Which of the crystals of space group Immm has the wanted mean nearest-neighbour distance

The task: among 10 crystals of space group Immm, find one with a mean nearest-neighbour distance of 2.186 Å, within 0.030 Å. Each candidate is calculated in turn with PBEsol in SIESTA. For every candidate, the mean atomic mass is known in advance:

```
candidate,mean atomic mass (u)
Na2PtS2,61.04
Ba2CuO3,64.37
Sr2CuO3,47.80
ZnPb2TeSe2,127.55
Zn3Se2S,64.36
Zr2TiN3,45.39
Na2CrO2,25.99
Cd2HgH6,47.94
Pd3Pt2,141.88
Y2InN3,55.78
```

For crystals of space group Immm, earlier results help. When the mean atomic mass is higher, the mean nearest-neighbour distance is mostly larger as well. The choice follows this trend.

1. First up: Cd2HgH6, with a mean nearest-neighbour distance of 1.973 Å.
2. This falls short. A higher mean atomic mass should help, so Ba2CuO3 is tried. Its mean atomic mass is 64.37 u, its result 2.196 Å.

The search ends with Ba2CuO3. Its value of 2.196 Å lies within the tolerance. Total: two runs.